Target maximum zone-centre phonon frequency without LO shift within a set of crystals that contain lead

The aim is to find which of 14 crystals that contain lead has a maximum zone-centre phonon frequency without LO shift of 560.6 cm⁻¹, to within 30.0 cm⁻¹. The maximum zone-centre phonon frequency without LO shift is calculated for one candidate at a time with r2SCAN in the unnamed plane-wave code. The candidates and their volume per atom, as obtained in earlier calculations, are tabulated below.

| candidate | volume per atom (Å³) |
|---|---|
| TiSnPb2O6 (Pmm2) | 13.241 |
| Si5PbN8 (R-3m) | 9.382 |
| PbF2 (Pnma) | 15.963 |
| CdPb5S6 (C2/m) | 25.636 |
| HgPbTeSe (P3m1) | 38.026 |
| Pb3O4 (Pbam) | 17.040 |
| Ba2PbO4 (I4/mmm) | 17.756 |
| CsPbBr3 (Pnma) | 38.478 |
| Fe2CoPb (F-43m) | 14.213 |
| PbO2 (rutile) | 14.106 |
| Sn5PbSe6 (C2/m) | 27.569 |
| MoPbO4 (I4_1/a) | 14.960 |
| PbF3 (Fm-3m) | 22.750 |
| Ca6PbBiN2 (Fm-3m) | 23.410 |

The choice is guided by earlier results for crystals that contain lead, in which a larger volume per atom usually accompanies a lower maximum zone-centre phonon frequency without LO shift.

Starting with CsPbBr3 gives a maximum zone-centre phonon frequency without LO shift of 147.8 cm⁻¹. This is too low, so a crystal with a smaller volume per atom comes next: Ca6PbBiN2, whose volume per atom is 23.410 Å³. It gives 393.3 cm⁻¹. Linear estimate from the last two results: volume per atom about 13.142 Å³. Closest remaining candidate: TiSnPb2O6, at 13.241 Å³. Result: 722.5 cm⁻¹. Drawing a straight line through the two latest results gives a volume per atom of about 18.242 Å³. Ba2PbO4, with 17.756 Å³, is the nearest of those remaining and gives 557.4 cm⁻¹. Ba2PbO4 meets the target with 557.4 cm⁻¹, after four runs.